The question is which strain along [0001] under uniaxial stress gives In2AsP (P3m1) a volume per atom of 27.957 Å³, within 0.010 Å³. It is answered by calculations with PET-OMat-S, carried out in UPET. Calculations are available only at the following settings: -1.5, -1, -0.5 and 0 %.

A first calculation at 0 % gives 28.037 Å³.

As the result to date is too high, and because stretching a crystal usually gives it more volume, the search moves to -0.5 %. This gives 27.960 Å³.

The result agrees with the target of 27.957 Å³ within the tolerance, so the search stops here.